**Share of Si replaced by Ge required for a given lattice parameter c in Si3Sn (P3m1)**

The aim is the share of Si replaced by Ge giving Si3Sn (P3m1) a lattice parameter c of 6.7903 Å, within 0.0100 Å, found by PBEsol calculations in VASP. Results are available solely for 0, 33.3, 66.7 and 100 %.

Run one, at 33.3 %, gives 6.7298 Å. The value is too low, and one run does not show which way to go, so 100 % is tried next: 6.8732 Å.

By a straight line through the two latest runs, the target lies at about 61 %, so 66.7 % is next, giving 6.7970 Å. The result matches the target of 6.7903 Å within the tolerance, so the search ends after three runs.